Crystals that contain cadmium: search for a given minimum direct gap

We searched 9 crystals that contain cadmium for one with a minimum direct gap of 2.79 eV (within 0.10 eV). Candidates were calculated one after another with SCAN in VASP. We did not relax the structures again. They had been relaxed earlier with PBEsol. The candidates and their already known mean atomic masses were as follows.

```
candidate    structure  mean atomic mass (u)
Al2CdSe4        spinel                  68.9
Ga2CdS4            I-4                  54.3
ZnCd2Hg2Te5       Imm2                 132.9
CdSnO3            C2/m                  55.8
Ta2Cd2O7         Fd-3m                  63.5
Y2CdSe4         spinel                  86.6
ZnCd2Hg2Se5       Imm2                 108.6
Zn4CdSe5           R3m                  76.9
ZnCdSe2           P3m1                  83.9
```

The choice followed earlier results for crystals that contain cadmium, in which a higher mean atomic mass was mostly accompanied by a smaller minimum direct gap.

We started with ZnCd2Hg2Se5, which gave 0.23 eV. The value was below the target. We moved to a lower mean atomic mass and took Ga2CdS4 (54.3 u), which gave 2.72 eV. That matched the target of 2.79 eV, and no further crystals were checked.